# Screening crystals of space group Pmmn for a target maximum zone-centre phonon frequency without LO shift

To identify which of 10 crystals of space group Pmmn has a maximum zone-centre phonon frequency without LO shift of 412.5 cm⁻¹, within 10.0 cm⁻¹, candidates are calculated singly with PET-OMat-S in UPET. The table below gives the known mean atomic mass of each candidate.

| candidate | mean atomic mass (u) |
|---|---|
| Cu3Pb | 99.46 |
| Hf2SiC | 99.27 |
| Ag2PdSn | 110.22 |
| CoCu2Sn | 76.18 |
| Co3Ag | 71.17 |
| WSiGe | 94.85 |
| TiNiSi2 | 40.68 |
| ZrTiSi2 | 48.82 |
| NbVNi4 | 63.10 |
| SnPbTeS | 121.39 |

The choice of candidates follows a trend seen in earlier results for crystals of space group Pmmn, where a higher mean atomic mass mostly goes with a lower maximum zone-centre phonon frequency without LO shift.

The calculation for NbVNi4, chosen first, gives a maximum zone-centre phonon frequency without LO shift of 314.4 cm⁻¹. This is below the target, so the next candidate has a lower mean atomic mass: TiNiSi2, with a mean atomic mass of 40.68 u. It gives 408.3 cm⁻¹. This lies inside the tolerance, which identifies this crystal as the one sought.